The question is which pressure gives Cd (hcp) a mean nearest-neighbour distance of 3.0378 Å, allowing a deviation of 0.0010 Å. I answer it with SevenNet, at the SevenNet-0 level. I can only run calculations at the following settings: 0, 1, 2 and 3 GPa.

The first run, at 1 GPa, gives 3.0249 Å. I next try 0 GPa, because the current value is too low and pressure usually brings the atoms closer together. The run gives 3.0371 Å. This meets the target of 3.0378 Å within the tolerance, so no further run is needed.